The question is which of these 14 crystals that contain antimony has a mean nearest-neighbour distance of 2.7549 Å, within 0.0200 Å. The mean nearest-neighbour distance is calculated with PBE in CP2K, one candidate at a time. The mean atomic mass is already known for every candidate and is listed below.

| candidate | mean atomic mass (u) |
|---|---|
| GaSb2P3 (P-6m2) | 68 |
| MnCuSb (half-Heusler) | 80 |
| GaBSb2 (R3m) | 81 |
| VGaSb4S10 (Cm) | 58 |
| AlInSbP (Pmm2) | 74 |
| CsK3Cd2Hg2Sb4 (P2/m) | 114 |
| LiAg2Sb (Heusler) | 86 |
| Al4Sb3P (Pmm2) | 63 |
| In4SbAs2P (Cm) | 95 |
| Sb8TeSe3 (P3m1) | 112 |
| HgSiSb2 (R3m) | 118 |
| InAlSb2 (Ima2) | 96 |
| Al4Sb3As3P4 (R3m) | 59 |
| Ga2In2SbP3 (Cm) | 73 |

For crystals that contain antimony, earlier results link a higher mean atomic mass to a larger mean nearest-neighbour distance in most cases. This is used to pick the next candidate.

First up is In4SbAs2P. Its mean nearest-neighbour distance comes out at 2.6608 Å.

To bring the value up, the next candidate has a higher mean atomic mass: InAlSb2 (96 u). The result is 2.7455 Å.

The value is acceptably close to 2.7549 Å, which makes this crystal the answer.